Which of 11 crystals of space group I4mm has a Grüneisen parameter of 2.0, within 0.1? You calculate the Grüneisen parameter for one candidate at a time with PBEsol in VASP 6.6.1.

We start from known values. The next table gives the bulk modulus of each candidate from earlier work.

| candidate | bulk modulus (GPa) |
|---|---|
| Sr4H4Br3Cl | 38.86 |
| LaIrSi3 | 134.39 |
| Ti2NbCN2 | 297.17 |
| VSiGe | 164.37 |
| ZrIrSi3 | 161.18 |
| ZrHf2C2N | 261.18 |
| K4Li4Te3S | 20.75 |
| K4Mg4Sb3P | 24.33 |
| KNa3Mg4Sb4 | 27.63 |
| HfTaNbC3 | 306.51 |
| TiAlCu | 132.79 |

We pick candidates with a simple rule that holds for crystals of space group I4mm: a higher bulk modulus usually comes with a larger Grüneisen parameter.

The search begins with Ti2NbCN2. The calculation yields a Grüneisen parameter of 1.7. The value is too low. Next is HfTaNbC3, whose bulk modulus of 306.51 GPa is higher, and the result is 2.0. That matches the target of 2.0, and the search ends after two runs.